# Looking for the right effective electron mass among single layers

Out of 10 single layers, which one has an effective electron mass of 0.62 mₑ, within 0.02 mₑ? We calculate effective electron mass one candidate at a time with optB88-vdW in CP2K 2026.2. The table below collects the minimum direct gap of the candidates, as found in earlier calculations.

```
candidate	minimum direct gap (eV)
Al2SeS	2.8
Hf2SnS6	1.6
W2Se3S	1.6
Bi5SbS9	1.2
HfNCl	2.3
Bi5SbSe9	1.0
AlCl3	5.5
ZrIN	1.9
PbBi2Te4	1.3
WMoSe4	1.4
```

Looking at earlier results for single layers, we see that a larger minimum direct gap usually comes with a larger effective electron mass. That tells us where to look. Our first calculation is for Hf2SnS6, and it gives 0.54 mₑ. Too low. Next is ZrIN, whose minimum direct gap is larger at 1.9 eV, and it gives 0.61 mₑ. We can stop here. ZrIN has 0.61 mₑ, which meets the target of 0.62 mₑ, after two runs.